At which share of N replaced by C does the mean nearest-neighbour distance of Ti2N (I4_1/amd) come to 2.029 Å, within 0.003 Å? This is answered by PBEsol calculations carried out in VASP. The settings available for runs are limited to 0, 25, 50, 75 and 100 %.

Starting at 50 %, the result is 2.057 Å. This is too high, and the direction is not yet known, so a second run is made at 100 %. It gives 2.084 Å.

The direction was wrong. A run on the other side, at 25 %, gives 2.044 Å. Not far enough yet. The next run is made further on, at 0 %, and gives 2.031 Å. This is within the tolerance, and the search ends.